This section looks at the density of InMo4Se8 (F-43m). We look for the strain along [110] under uniaxial stress where it equals 6.877 g/cm³, within 0.004 g/cm³. All runs use PBEsol in VASP. The runs are limited to -1.5, 0, +1.5 and +3 %.

The first run is at 0 %. It gives 6.949 g/cm³.

It is known that stretching a crystal usually lowers its density. The current value is too high, so the next setting was +3 %. This run gave 6.879 g/cm³. This result is within the tolerance. The search took two runs in total.